Our target is a lattice parameter c of 7.8087 Å for MoSi2 (I4/mmm), with a tolerance of 0.0030 Å. The setting we vary is the pressure, and each run uses r2SCAN in VASP 6.6.1. The available settings are 0, 1.5, 3 and 6 GPa. Calculations at any other setting cannot be requested.

Our first setting is 0 GPa. The result is 7.8213 Å. The current value is too high. Since pressure usually shortens the lattice parameters, the next setting has to lie on the side that corrects this, which is 3 GPa. It gives 7.7925 Å.

A straight line through the last two runs reaches the target at about 1.3 GPa. The nearest setting available is 1.5 GPa, which gives 7.8068 Å. That is close enough to 7.8087 Å to fall within the tolerance, and the search stops after three runs.